Which of the crystals of space group C2/m has the wanted bulk modulus

Here we look for a crystal among 9 crystals of space group C2/m with a bulk modulus of 269.04 GPa, within 8.00 GPa, calculating the bulk modulus with SevenNet-0 in SevenNet candidate by candidate.

The volume per atom of each candidate comes from earlier calculations and is collected in the following table.

| candidate | volume per atom (Å³) |
|---|---|
| KSrFe4As4 | 19.12 |
| ScGaO3 | 12.16 |
| Co3NiCu2 | 11.29 |
| Sc6GaN7 | 11.21 |
| SrYbMg4Bi4 | 31.82 |
| Ba2SiN2Cl2 | 26.64 |
| MgTiO3 | 11.94 |
| HfTaRu2O8 | 11.69 |
| HfTa2V4N7 | 10.02 |

Among crystals of space group C2/m, a larger volume per atom has mostly gone with a lower bulk modulus in earlier results. That is a useful guide for picking the next candidate.

First up is MgTiO3, with a result of 110.49 GPa.

That is below the target. Next comes HfTa2V4N7, with a smaller volume per atom of 10.02 Å³, and it gives 272.85 GPa.

So this is the crystal in question, and the search stops after two runs.